This study searches for the share of Cu replaced by Au that brings the lattice parameter c of ZnCu3 (P-6m2) to 9.0742 Å, to within 0.0300 Å, using PBE calculations in Quantum ESPRESSO. Runs can be performed at 0, 22.2, 44.4, 77.8 and 100 %, and at no settings in between.

We start at 44.4 %, where the calculation yields 8.6700 Å. The value is below the target. Since one run alone does not indicate the direction, a second calculation follows at 22.2 %, yielding 8.6280 Å. Since the change was in the wrong direction, the next calculation goes to the other side, to 77.8 %, and gives 8.8572 Å.

Moving on in the same direction, the next run at 100 % yields 9.0862 Å, as the previous step was not large enough. That value is close enough to the target of 9.0742 Å, and no further runs are needed. If one interpolates between the runs, 9.0742 Å is obtained exactly at approximately 98.8 %.